## Finding the biaxial strain in the (100) plane at which NbCr2WN2 (P4/nmm) reaches a target in-plane stress

Which biaxial strain in the (100) plane gives NbCr2WN2 (P4/nmm) an in-plane stress of 5.257 GPa, within 0.600 GPa? Runs with MACE-MPA-0 in MACE 0.3.16 are carried out until this is settled. Only the settings -1.5, -0.75, +0.75 and +1.5 % can be used in the calculations.

At -0.75 %, the calculation yields -3.141 GPa. The value obtained so far is too low. Since more stretching needs more tensile stress, the next run uses +1.5 %, which gives 4.840 GPa. This agrees with the target of 5.257 GPa within the tolerance, which concludes the search after two runs.